For Pb4Te2SeS (Pmm2), the biaxial strain in the (001) plane is varied until the mean nearest-neighbour distance comes to 3.107 Å within 0.002 Å. Method: PBE, program: Quantum ESPRESSO 7.5. No settings other than -1.6, -0.8, 0, +0.8 and +1.6 % can be run.

A first run at −0.8 % gives 3.075 Å. Because stretching a crystal usually moves its atoms apart, and the value obtained so far is too low, the search was moved to +0.8 %. This run gave 3.097 Å. The last two runs, joined by a straight line, put the target near +1.53 %. At +1.6 %, the nearest available setting, 3.107 Å is obtained. The result lies within the tolerance of the target, so the search was ended after three runs.